The aim of this series is to determine at which pressure the density of TiCu4S4 (I-42m) reaches 5.0 g/cm³, within 0.1 g/cm³. Calculations with MACE-MPA-0 in MACE are used to answer this. The runs are restricted to 0, 5, 10 and 20 GPa, and no other settings are available.

The initial run was made at 0 GPa and produced 4.5 g/cm³. The value obtained so far is too low. Since pressure raises the density, the next run was made at 5 GPa, which gives 4.8 g/cm³. A straight line through the last two runs reaches the target at about 8.3 GPa. The nearest available setting is 10 GPa, which gave 5.0 g/cm³. This value agrees with the target of 5.0 g/cm³ within the tolerance, and the search ends here.